**Tuning the mean nearest-neighbour distance of BaLiAs (P-6m2) by pressure**

At which pressure does the mean nearest-neighbour distance of BaLiAs (P-6m2) come to 2.901 Å, within 0.002 Å? I settle this with r2SCAN calculations in VASP 6.6.1. My calculations are restricted to the settings 0, 0.5, 1 and 1.5 GPa, so I cannot evaluate any value in between.

The first run, at 0.5 GPa, gives 2.888 Å.

The result so far is too low. Since pressure usually brings the atoms closer together, I move to 0 GPa, which gives 2.900 Å. The result lies within the tolerance. I end the search after two runs.